The target is a mean nearest-neighbour distance of 2.5670 Å for Na2HCl (R-3m), with a tolerance of 0.0020 Å. We vary the biaxial strain in the (0001) plane and compute each setting with r2SCAN in GPAW. We restrict the calculations to the settings -2.4, -1.6, -0.8 and 0 %, since the setup admits no others.

We start at 0 % and obtain 2.5901 Å. The current value is too high. Since stretching a crystal usually moves its atoms apart, the search moves to −1.6 %, which gives 2.5675 Å. This lies within the tolerance, and the search ends after two runs.